At what shear strain between [001] and [010] does the minimum direct gap of GaAl3As4 (Cm) come to 1.71 eV, within 0.01 eV? Calculations with GLLB-SC in GPAW will settle this. The structures used here were not relaxed with the same method. They had been relaxed earlier with r2SCAN. We should keep in mind that runs can only be made at the following settings: 0, +1.5, +3 and +4.5 %.

The first calculation is done at +1.5 %. It gives 1.78 eV. That is too high, and from one run we cannot tell which way to go. So we try 0 % as well, which gives 1.84 eV. Treating the last two runs as lying on a straight line, the target falls at about +3.2 %. At +3 %, the nearest available setting, we find 1.71 eV. That lies within the tolerance of the target, so the search ends here.

For reference, all of these runs are collected here in the order they were carried out.

| strain (%) | minimum direct gap (eV) |
|---|---|
| 1.5 | 1.78 |
| 0 | 1.84 |
| 3 | 1.71 |